**Finding the biaxial strain in the (111) plane that gives ScIn3 (Cu3Au type) a target volume per atom**

Target: a volume per atom of 23.152 Å³ for ScIn3 (Cu3Au type), to within 0.020 Å³, by varying the biaxial strain in the (111) plane. Calculations were done with PET-OMat-S in UPET. Only -1.5, -1, -0.5 and 0 % can be used as settings for the runs.

A first calculation at 0 % yields 23.522 Å³.

Because stretching a crystal usually gives it more volume, a result that is too high calls for a move towards -0.5 %. That run gives 23.402 Å³.

A straight line through the last two runs reaches the target at about -1.54 %. The nearest available setting is -1.5 %, which gives 23.152 Å³.

Close enough to 23.152 Å³, so the search is complete.